The target is an ionisation energy of 4.573 eV, with a tolerance of 0.040 eV. There are 10 films that contain germanium to choose from. We calculate them one at a time, with PBE in CP2K 2026.2. Before these calculations, the structures were relaxed. The method used for that step was PBEsol. Here is a table of the band gap for all candidates. The values come from earlier calculations.

\begin{tabular}{lrrr}
\hline
candidate & crystal structure & film & band gap (eV) \\
\hline
Si2Ge(11-20) & P3m1 & 5.8 Å, H-capped & 1.65 \\
HfGeO4(001) & I4\_1/a & 10.5 Å & 3.65 \\
Mg4SiGe(11-20) & R-3m & 11.2 Å & 0.16 \\
ZnGeN2(11-20) & P3m1 & 7.9 Å & 0.18 \\
Si2Ge3Sn(010) & Imm2 & 18.2 Å, H-capped & 0.55 \\
GeSnN2(010) & Ima2 & 7.7 Å & 1.31 \\
Ge2Sb2Te5(010) & Cm & 12.0 Å & 0.41 \\
SiGe3(11-20) & P3m1 & 5.9 Å, H-capped & 2.01 \\
Sc2GeTe2Se2(010) & Imm2 & 5.7 Å & 0.77 \\
SiGeSn(100) & Ima2 & 8.2 Å, H-capped & 0.96 \\
\hline
\end{tabular}

For films that contain germanium, a larger band gap mostly goes with a higher ionisation energy. Earlier results show this. It helps us pick the next candidate.

First we calculate HfGeO4(001). The result is 7.614 eV. The target is lower than this. We move to a crystal with a smaller band gap. That is Ge2Sb2Te5(010), at 0.41 eV. The result is 4.550 eV. That is a match. The crystal meets the target of 4.573 eV, and the search ends after two runs.